Calculations with SevenNet-l3i5 in SevenNet were run on 13 crystals that contain carbon, one at a time, to find one whose elastic constant C11 reached 302.81 GPa within 10.00 GPa. For each candidate the volume per atom had been calculated before. The table gives these values.

| candidate | structure | volume per atom (Å³) |
|---|---|---|
| Zr4TaC5 | I4/mmm | 12.77 |
| TiRuCN | P4/mmm | 10.11 |
| Zr5CN4 | I4/mmm | 12.48 |
| Hf2AlW2C3 | P-3m1 | 13.53 |
| AlFe3C | Pm-3m | 10.59 |
| SnC | zinc blende | 16.47 |
| Hf3Al2W3C4 | P3m1 | 14.02 |
| VSiSnC | P3m1 | 16.78 |
| HfTa3C2N2 | P3m1 | 11.68 |
| HfTiCO | R3m | 11.53 |
| HfCrCN | R3m | 10.54 |
| HfVCN | P4/mmm | 10.85 |
| Hf3W3Si2C4 | P3m1 | 13.37 |

The next candidate was chosen using earlier results for crystals that contain carbon, in which a larger volume per atom mostly came with a lower elastic constant C11.

1. The first crystal calculated was TiRuCN, with a result of 358.65 GPa.
2. Above target, so the search went to HfTa3C2N2, whose volume per atom of 11.68 Å³ is larger. Result: 394.38 GPa.
3. Contrary to the guide, HfTa3C2N2 gave a result further from the target, which showed that the volume per atom was not all that counted. Search continued. Since the value was too high, the next candidate needed a larger volume per atom. Hf2AlW2C3, at 13.53 Å³, was run and gave 256.94 GPa.
4. Linear estimate from the last two results: target at a volume per atom of about 12.91 Å³. Closest remaining candidate was Zr4TaC5 (12.77 Å³). Result: 438.21 GPa.
5. The last two results, joined by a straight line, placed the target near a volume per atom of 13.34 Å³. The nearest candidate left, Hf3W3Si2C4 at 13.37 Å³, was run next and gave 296.78 GPa.

Its result lay within the tolerance, so this was the crystal looked for. The search ended after five runs.